A search through crystals that contain chlorine for a wanted bulk modulus

To find the crystal among 14 crystals that contain chlorine whose bulk modulus is 77 GPa, within 2 GPa, the candidates were calculated one by one with UPET at the PET-OMAD-S level. The table below gives the volume per atom for each candidate, taken from earlier calculations.

| candidate | volume per atom (Å³) |
|---|---|
| Cu2ICl (P-4m2) | 22.277 |
| CsSnI2Cl (P4/mmm) | 41.382 |
| Na4Br3Cl (Pm-3m) | 25.177 |
| LuH2Cl (P6/mmm) | 14.774 |
| Rb3AgCl4 (Pm-3m) | 30.904 |
| Cs2Sn2BrCl5 (Cmmm) | 34.219 |
| MgCl2 (Pnnm) | 21.387 |
| PbClF (P4/nmm) | 19.859 |
| Ca2PCl (R-3m) | 24.503 |
| BeCl2 (P3_121) | 20.552 |
| Cs2Cd2Br5Cl (I4/mmm) | 32.184 |
| Cs2BrCl (P-3m1) | 43.561 |
| NaCl (rock salt) | 22.075 |
| Mg2Ge2N3Cl3 (R3) | 15.069 |

Since earlier results for crystals that contain chlorine show that a larger volume per atom generally comes with a lower bulk modulus, this was used as a guide in the search.

The first candidate is CsSnI2Cl, whose bulk modulus comes out as 19 GPa. The value is below the target, so the search moves to a candidate with a smaller volume per atom. This is Mg2Ge2N3Cl3, whose volume per atom is 15.069 Å³, and it gives 78 GPa. That is within the tolerance, which identifies this crystal as the one being searched for.